# Finding the biaxial strain in the (110) plane at which Cu2ZnSnS4 (I-4) reaches a target band gap

At which biaxial strain in the (110) plane does the band gap of Cu2ZnSnS4 (I-4) reach 1.37 eV, within 0.01 eV? I answer this with HSE06 calculations in VASP 6.6.1. The settings I can compute are limited to 0, +0.8, +1.6 and +2.4 %.

I start at 0 % and obtain 1.48 eV. My first run used the setting at one end of the range, and its result came out too high. That leaves only settings on one side, so I ran +1.6 % next, which gives 1.43 eV.

Since the last step helped but did not suffice, I go further, to +2.4 %, and obtain 1.37 eV. This meets the target within the tolerance, which ends the search after three runs.